At which biaxial strain in the (001) plane does the mean nearest-neighbour distance of Ni3Ag3Sn2 (Pm) come to 2.6089 Å, within 0.0006 Å? This is determined with WC in SIESTA 5.4.2. Calculations are available only at 0, +1.2, +2.4 and +3.6 %.

We start at 0 %, which gives 2.5990 Å. +1.2 % is chosen next because the value is too low and stretching a crystal usually moves its atoms apart. It gives 2.6045 Å.

A straight line through the last two runs reaches the target at about +2.2 %. The nearest available setting, +2.4 %, gives 2.6088 Å. This lies within tolerance, so the search stops after three runs.

For reference, the complete sequence of runs is tabulated below.

```
strain (%)  mean nearest-neighbour distance (Å)
0                                        2.5990
1.2                                      2.6045
2.4                                      2.6088
```